**On the biaxial strain in the (001) plane required for a prescribed volume per atom of TiTaN2 (P4/mmm)**

The question addressed here is at which biaxial strain in the (001) plane the volume per atom of TiTaN2 (P4/mmm) reaches 10.42 Å³, within 0.02 Å³. It is answered by r2SCAN calculations in VASP 6.6.1. Only the settings 0, +0.8, +1.6 and +2.4 % are accessible to the calculations.

A first calculation at 0 % gives 10.15 Å³. The current value is too low. It is known that stretching a crystal usually gives it more volume. The search therefore moves to +0.8 %, which yields 10.29 Å³. The straight line through the two most recent results meets the target at roughly +1.54 %. At +1.6 %, the nearest setting that can be used, the calculation gives 10.42 Å³. Since this is within the tolerance, the search terminates here, having required three runs.